# Screening crystals that contain sulfur by minimum direct gap

Target: a minimum direct gap of 1.622 eV, give or take 0.100 eV. Candidates: 12 crystals that contain sulfur. Method: LDA in SIESTA, one crystal per run.

Known volumes per atom of the candidates, from earlier calculations:

```
candidate         volume per atom (Å³)
Li2S (P6_3/mmc)                 15.052
Mg2ZnCdS4 (Cm)                  21.891
MgS (Cmcm)                      18.932
Al2S3 (P-3m1)                   17.962
Ga2In6Se5S3 (Pm)                26.375
Zn6Se5S (P3m1)                  21.134
SnPb4Te4S (R3m)                 30.838
HfSeS (P6_3mc)                  22.329
Ca2SeS (P-6m2)                  28.257
Zn3Cd3Te5S (Cm)                 28.714
InAgSeS (Cc)                    25.067
AgGaS2 (I-42d)                  20.646
```

Among crystals that contain sulfur, a larger volume per atom has mostly gone with a smaller minimum direct gap in earlier results, so the search uses that.

1. Ga2In6Se5S3 first. Its minimum direct gap is 0.473 eV.
2. Below target. Next is Zn6Se5S, with a smaller volume per atom of 21.134 Å³. Result: 1.561 eV.

This is the crystal that was sought, with a value matching 1.622 eV.